The question here is the biaxial strain in its plane at which the mean nearest-neighbour distance of MoCl3 (single layer) comes to 2.392 Å, within 0.001 Å. It is answered by calculations with PBEsol in VASP 6.6.1. Calculations can be done at 0, +1.2, +2.4 and +3.6 % and at no other setting.

A first calculation at 0 % yields 2.382 Å. It is known that stretching a crystal usually moves its atoms apart. With the current value too low, the search continues at +1.2 %, which yields 2.385 Å. A straight line through the two latest results crosses the target near +4.0 %. The closest available setting is +3.6 %, and it yields 2.392 Å. The result lies close enough to 2.392 Å, so the search stops after three runs.